Finding the biaxial strain in the (0001) plane that gives AlGa5N6 (R3) a chosen band gap

I tried to determine the biaxial strain in the (0001) plane at which AlGa5N6 (R3) reaches a band gap of 2.767 eV, allowing a deviation of 0.006 eV. All runs were done with r2SCAN in VASP. The settings available to me were -2.4, -1.6, -0.8 and 0 %, and no others.

For a starting point I chose −0.8 %. This gave 2.752 eV. The value was below the target, but with only one run I did not know in which direction to change the setting. I therefore tried 0 % next and got 2.715 eV. The change was in the wrong direction, so I switched to −1.6 % on the opposite side and got 2.780 eV. So the search ended here. The settings −1.6 % and −0.8 % are next to each other, and their results bracket 2.767 eV without either being close enough. I report −1.6 % as the closest, with 2.780 eV. Drawing a straight line between the two results, I estimate that the target would be reached at about −1.23 %.